Matching a wanted density within crystals of four elements

The aim is to find which of 11 crystals of four elements has a density of 7.2 g/cm³ to within 0.1 g/cm³. Candidates are taken one at a time and calculated with PBE+D3(BJ) in VASP.

Below are the candidates together with their known mean atomic mass.

| candidate | structure | mean atomic mass (u) |
|---|---|---|
| NbBiSe2S2 | Pm | 87.32 |
| NbSnSe2S2 | Cm | 72.28 |
| Ta2NbWSe8 | P3m1 | 105.87 |
| ZrPtP2I2 | Pm | 100.34 |
| Nb2Pt2Se7S | Pm | 96.74 |
| In2B4Sb3P3 | Amm2 | 60.92 |
| As2SeSI2 | Pmn2_1 | 85.78 |
| MgAl2SnO6 | P-3m1 | 29.30 |
| CdHgI2Br2 | P-4m2 | 121.10 |
| TiZnPbS4 | R3m | 64.10 |
| Mo4Te3Se3S2 | P3m1 | 88.97 |

To choose among the candidates, we relied on a trend seen in earlier results for crystals of four elements: a higher mean atomic mass mostly comes with a higher density. The search begins with TiZnPbS4. Its density is 4.8 g/cm³. Too low, so we move to a higher mean atomic mass. The candidate Ta2NbWSe8 has 105.87 u and gives 8.4 g/cm³. A linear estimate from the last two results gives a mean atomic mass of about 91.95 u. The closest remaining candidate is Mo4Te3Se3S2, at 88.97 u. It gives 7.2 g/cm³. That matches the target of 7.2 g/cm³, and the search stops after three runs.